Calculations with VASP 6.6.1 at the PBEsol level are used to find the biaxial strain in the (001) plane at which SiC (zinc blende) has an electronic permittivity of 7.158 ± 0.007. The data set contains runs at -2, -1, 0, +1 and +2 % and at no other settings.

Starting value: 7.109 at +1 %. This is too low. A single run does not show which direction raises the value, so a second run is made at +2 %. It gives 7.158. This value meets the target within the tolerance, and the search is finished after two runs.